Young's modulus across crystals of space group R-3 that contain fluorine: locating a wanted value

Our target is a Young's modulus of 68.3 GPa, with a tolerance of 2.0 GPa, somewhere among 10 crystals of space group R-3 that contain fluorine. We calculate the candidates one by one with PBEsol in VASP 6.6.1.

Earlier calculations give the volume per atom of each candidate, listed in the table below.

| candidate | volume per atom (Å³) |
|---|---|
| MgPdF6 | 12.1 |
| LiTaF6 | 14.7 |
| CdPdF6 | 13.6 |
| CsNbF6 | 18.3 |
| CsSbF6 | 18.3 |
| LiBrF6 | 15.1 |
| CsBrF6 | 18.1 |
| AlGaF6 | 11.3 |
| ZnPdF6 | 12.2 |
| CdSnF6 | 15.3 |

Among crystals of space group R-3 that contain fluorine, a larger volume per atom has mostly gone with a lower Young's modulus in earlier results, and the search uses this to choose the next candidate.

Our first calculation, for CsNbF6, gives a Young's modulus of 16.7 GPa. Too low, so we choose a smaller volume per atom. The next candidate is CdPdF6 (13.6 Å³), which gives 42.1 GPa. That is too low, so the next candidate has a smaller volume per atom: AlGaF6, with 11.3 Å³. It gives 109.7 GPa. A straight line through the last two results puts the target at a volume per atom of about 12.7 Å³. Of the candidates left, ZnPdF6 comes nearest (12.2 Å³), and it gives 66.4 GPa. Its result is within the tolerance, so the search stops here with this crystal as the answer.